The task is to find which of 12 crystals that contain silicon has a shear modulus of 27.85 GPa, within 4.00 GPa. The shear modulus is calculated for one candidate at a time with PET-MAD-S 1.6 in UPET.

For each candidate, the volume per atom from earlier calculations is given in the following table.

| candidate | structure | volume per atom (Å³) |
|---|---|---|
| ZrTiSiGe | Pm | 16.9 |
| HfTiSi | P6_3/mmc | 16.7 |
| Si5Ge2Sn2C | Imm2 | 20.9 |
| LuRu3Si2 | P6/mmm | 15.5 |
| K3AuSi3Ge | Pmn2_1 | 29.4 |
| Hf3TaSi3Ge | Pm | 16.7 |
| TiSi4C5 | I-4m2 | 10.9 |
| Si2Ge7Sn | R3m | 23.5 |
| Ta4SiC3 | P6_3/mmc | 12.3 |
| TaMoSiC | R3m | 13.3 |
| K6Au2Si3Ge5 | Pm | 29.9 |
| Zr4Ti2NbMoSi8 | Cm | 16.1 |

Within crystals that contain silicon, earlier results associate a larger volume per atom mostly with a lower shear modulus, which guides the choice.

1. The first calculation, for Si5Ge2Sn2C, gives 45.92 GPa.
2. Since the value exceeds the target, the search moves to a larger volume per atom and takes Si2Ge7Sn (23.5 Å³). Its result is 37.08 GPa.
3. With the value too high, the next choice is K3AuSi3Ge, whose volume per atom of 29.4 Å³ is larger. The calculation gives 10.40 GPa.

With a target of 27.85 GPa, the search yields no match after three runs. The results and the guiding rule indicate a volume per atom between 23.5 Å³ and 29.4 Å³ for the wanted crystal, but the untried candidates all lie outside this interval. The result nearest to it was that of Si2Ge7Sn, 37.08 GPa.